Locating a prescribed band gap within crystals that contain lead

Among 10 crystals that contain lead, the search looks for a band gap of 0.61 eV, allowing 0.09 eV. Each candidate is calculated separately with MS2 in GPAW 26.7.0.

The table lists the formation energy of every candidate, taken from earlier calculations.

| candidate | structure | formation energy (eV/atom) |
|---|---|---|
| TlPbI3 | cubic perovskite | -0.55 |
| HfPbO3 | cubic perovskite | -2.48 |
| Si5Pb | P3m1 | 0.28 |
| Pb2SeS | P4/mmm | -0.52 |
| Pb2SeS | Pmn2_1 | -0.52 |
| PbZrO3 | cubic perovskite | -2.48 |
| HfPbN2 | P4/nmm | -0.68 |
| Pb2SeS | R-3m | -0.52 |
| Cd2PbSe3 | I-4m2 | -0.44 |
| SnPbO3 | cubic perovskite | -1.42 |

The search is guided by earlier results for crystals that contain lead, in which a higher formation energy mostly came with a smaller band gap.

The first candidate is Pb2SeS (P4/mmm). Its band gap comes out as 0.22 eV. The value is too low. The candidate HfPbN2 has a lower formation energy, -0.68 eV/atom, and its result is 0.59 eV. With this result inside the tolerance, the crystal is identified and the search is complete after two runs.